We have 12 crystals of four elements and want the one whose formation energy is -1.0563 eV/atom, within 0.0600 eV/atom. Each candidate gets its own PBEsol calculation in Quantum ESPRESSO 7.5, one after another.

The earlier calculations give us the mean nearest-neighbour distance of every candidate, as the table shows:

| candidate | structure | mean nearest-neighbour distance (Å) |
|---|---|---|
| Ga3In3Sb2As4 | P3m1 | 2.58 |
| Ti2Nb2VN5 | I4mm | 2.09 |
| GaIn2AsP2 | Imm2 | 2.44 |
| AlGa2In3Sb6 | P3m1 | 2.71 |
| CoPtRu2Si8 | R3m | 2.37 |
| Sr2ZrTiO6 | Fm-3m | 2.14 |
| YScAlN3 | Imm2 | 2.15 |
| Al2Ga3InN6 | P3m1 | 1.93 |
| Rb2CuSbBr6 | P-3m1 | 2.91 |
| GaIn2SbP2 | Imm2 | 2.47 |
| V2SiS2N2 | P-6m2 | 2.06 |
| TaNb2CN2 | P-6m2 | 2.21 |

Earlier results for crystals of four elements show that a larger mean nearest-neighbour distance mostly goes with a higher formation energy, and we use that to pick the next candidate.

Our first pick is Sr2ZrTiO6. It comes out at -3.3108 eV/atom. We're below the target, so we pick AlGa2In3Sb6, whose mean nearest-neighbour distance of 2.71 Å is larger. That gives -0.0655 eV/atom. Drawing a straight line through the last two points, the target should sit near a mean nearest-neighbour distance of 2.54 Å. The closest remaining candidate is Ga3In3Sb2As4, at 2.58 Å, which gives -0.1525 eV/atom. The value lies above the target. A crystal with a smaller mean nearest-neighbour distance should help, so TaNb2CN2 (2.21 Å) is next, giving -1.0180 eV/atom. That matches the target of -1.0563 eV/atom, so this is the crystal the search was after.